At which biaxial strain in the (0001) plane does the mean nearest-neighbour distance of MgCO3 (R-3c) reach 1.4598 Å, within 0.0006 Å? Calculations with PBEsol in VASP are used to answer this question. Within this study, a crystal can be computed at -1.5, -0.75, 0, +0.75 and +1.5 % only.

A first calculation at 0 % yields 1.4538 Å. It is well established that stretching a crystal usually moves its atoms apart. As the current result was too low, the setting +1.5 % was the sensible next choice, and it returned 1.4600 Å. This meets the target within the tolerance, and two runs were needed in all. If the value is interpolated between runs, 1.4598 Å itself corresponds to roughly +1.452 %.